Using r2SCAN in the unnamed plane-wave code, I searched for the shear strain between [11-20] and [0001] that brings the band gap of InP (wurtzite) to 1.01 eV, within 0.01 eV. Runs can be done at 0, +1.5, +3 and +4.5 % and at no other setting.

I started at 0 %, which gave 1.10 eV. The first run, made at the limit of the available settings, produced a value that was too high. All remaining candidates therefore lay on one side of it, and of these I took +3 %, which gave 1.05 eV. The last two runs put the target at about +5.4 % on a straight line. At +4.5 %, the nearest available setting, I got 1.01 eV. Since this lies within the tolerance, no further runs were needed. The search took three runs in total.